Runs with WC in FLEUR MaX-R8.1 are used to pin down the biaxial strain in the (0001) plane at which the minimum direct gap of AlGaCu2O4 (P-3m1) equals 1.857 eV, to within 0.009 eV. The geometries used here come from an earlier relaxation with PBE. Runs can only be done at 0, +1, +2 and +3 %. Nothing in between is available.

First run at 0 %: 1.903 eV. Value too high on the first run, at the limit of the range. With only one side left to try, +2 % is the obvious next step. It returns 1.794 eV. Drawing a straight line through the last two points puts the target near +0.8 %. We run the nearest available setting, +1 %, and get 1.852 eV. That is within the tolerance of the target, so the search stops here after three runs.